### Target band gap of WMoSe4 (P-6m2) by varying the biaxial strain in the (0001) plane

Question: which biaxial strain in the (0001) plane gives WMoSe4 (P-6m2) a band gap of 0.94 eV, to within 0.01 eV? Runs with VASP at the r2SCAN level settle it. The geometries come from an earlier PBE+D3(BJ) relaxation. Runs are available only at -1.5, 0, +1.5 and +3 %.

First result: 0.89 eV, at 0 %. This falls short of the target, but a single run cannot show the direction. At −1.5 %, the second run yields 0.94 eV. The target, 0.94 eV, is met within tolerance, and the search ends.